## Matching of a target minimum optical phonon frequency within a set of crystals of three elements

Among 11 crystals of three elements, the one with a minimum optical phonon frequency of 30.2 cm⁻¹, within 7.0 cm⁻¹, is sought. The minimum optical phonon frequency is calculated for one candidate at a time with LDA in SIESTA 5.4.2.

Values of volume per atom from earlier calculations are given below for all candidates.

| candidate | structure | volume per atom (Å³) |
|---|---|---|
| ZrNbN2 | P-6m2 | 10.941 |
| MoTeSe | R3m | 21.932 |
| Si2N2O | Cmc2_1 | 11.549 |
| TiIrSb | half-Heusler | 18.723 |
| Ga2TeS | R-3m | 20.790 |
| ZnSnO3 | R3m | 11.629 |
| ZnCd3Se4 | Pm | 26.071 |
| NbWSe4 | P-6m2 | 20.324 |
| AlAuTe2 | I-42d | 29.054 |
| GaAlSb2 | C2/m | 22.652 |
| AlBSb2 | R3m | 23.190 |

Among crystals of three elements, earlier results indicate that the minimum optical phonon frequency is mostly lower where the volume per atom is larger. This trend was used in selecting candidates.

A first calculation is performed for TiIrSb and yields a minimum optical phonon frequency of 201.9 cm⁻¹. Since the value is too high, the search moves to a larger volume per atom. For AlAuTe2, with 29.054 Å³, 15.5 cm⁻¹ is obtained. Assuming a linear relation between the last two points, the target corresponds to a volume per atom of roughly 28.239 Å³. Among the candidates left, ZnCd3Se4 is closest at 26.071 Å³, and it yields 30.5 cm⁻¹. As this value lies within the tolerance of the target, the search among the crystals was concluded with this candidate.